Among 10 crystals that contain hafnium, we look for one with a density of states near the Fermi level of 0.71 states/eV per atom, to within 0.02 states/eV per atom. Candidates are calculated one after another with LDA in PySCF. The structures used here are those relaxed with PBEsol. The mean atomic mass is already known for each candidate and is listed below.

```json
[
  {"candidate": "HfVN2", "structure": "P-6m2", "mean atomic mass (u)": 64},
  {"candidate": "ScHf2Nb", "structure": "Pmm2", "mean atomic mass (u)": 124},
  {"candidate": "Hf3Ge2", "structure": "P4/mbm", "mean atomic mass (u)": 136},
  {"candidate": "HfWCN", "structure": "P3m1", "mean atomic mass (u)": 97},
  {"candidate": "Hf3Co3SiGe2", "structure": "P-6", "mean atomic mass (u)": 98},
  {"candidate": "HfTaN2", "structure": "P-3m1", "mean atomic mass (u)": 97},
  {"candidate": "HfCrN2", "structure": "P-6m2", "mean atomic mass (u)": 65},
  {"candidate": "HfSi2", "structure": "fluorite", "mean atomic mass (u)": 78},
  {"candidate": "HfTiN2", "structure": "P-6m2", "mean atomic mass (u)": 64},
  {"candidate": "HfSi2", "structure": "Cmcm", "mean atomic mass (u)": 78}
]
```

Within crystals that contain hafnium, earlier results show that candidates with a higher mean atomic mass mostly have a higher density of states near the Fermi level. The next candidate is chosen accordingly.

HfCrN2 is calculated first and gives 0.50 states/eV per atom. To raise the result, HfSi2 (fluorite) is taken next, with a higher mean atomic mass of 78 u. It gives 0.68 states/eV per atom. Too low, so a higher mean atomic mass is chosen: HfWCN, at 97 u. Result: 0.31 states/eV per atom. The rule of thumb fails for HfWCN, whose result moved away from the target. So the mean atomic mass is not sufficient as a guide, and the search proceeds. Since the value is below the target, we move to a higher mean atomic mass and take Hf3Ge2, whose mean atomic mass is 136 u. The result is 0.70 states/eV per atom. This is the crystal that was looked for. The search took four runs.